GFN1-xTB calculations in tblite are used to find at which strain along [010] under uniaxial stress the mean nearest-neighbour distance of Al4AsP3 (Amm2) equals 2.3852 Å, within 0.0007 Å. The accessible settings are limited to -1.2, 0, +1.2 and +2.4 %, and no intermediate values can be run.

The first run, at 0 %, gives 2.3927 Å. Physically, stretching a crystal usually moves its atoms apart. The value so far being too high, the next run uses -1.2 % and produces 2.3856 Å. This is within the tolerance of the target, and the search ends.